**Finding the share of S replaced by P that gives LaS (rock salt) the maximum zone-centre vibration frequency we want**

At what share of S replaced by P does the maximum zone-centre vibration frequency of LaS (rock salt) reach 196.5 cm⁻¹, to within 4.0 cm⁻¹? In this example we answer that question with PET-OMAD-S calculations in UPET 0.3.1. Each calculation has to use one of the settings listed here: 0, 25, 50, 75 and 100 %.

A first run at 25 % returns 221.8 cm⁻¹. Since the result is too high and one point tells us nothing about the direction, we add a run at 0 %. This gives 239.8 cm⁻¹. The last two runs define a straight line, which crosses the target near 60 %. The closest setting on offer is 50 %. It gives 213.3 cm⁻¹. Using a linear estimate based on the last two runs, the target should lie at about 82 %. We try 75 %, the nearest available setting, which gives 196.2 cm⁻¹. The result is close enough to the target value of 196.5 cm⁻¹, so no further runs are needed.